Search for the strain along [0001] under uniaxial stress that gives Al8Sb3As3P2 (P3m1) a target band gap

Sought: the strain along [0001] under uniaxial stress at which the band gap of Al8Sb3As3P2 (P3m1) reaches 0.215 eV, within 0.006 eV. This is answered by calculations with PBE in SIESTA 5.4.2. Relaxation of the structures was done earlier, with r2SCAN, a different method. No settings other than -1.2, 0, +1.2 and +2.4 % are available for runs.

First, +2.4 % is tried, giving 0.298 eV.

The result from the first run, made at one end of the settings, is too high. The search is thus confined to one side, and +1.2 % follows. The value obtained is 0.261 eV.

A linear estimate from the last two runs puts the target near -0.3 %. The closest setting available is 0 %, which gives 0.217 eV.

This is close enough to the target. The search was completed in three runs.

A summary of every run is given below, in the order of execution.

| strain (%) | band gap (eV) |
|---|---|
| 2.4 | 0.298 |
| 1.2 | 0.261 |
| 0 | 0.217 |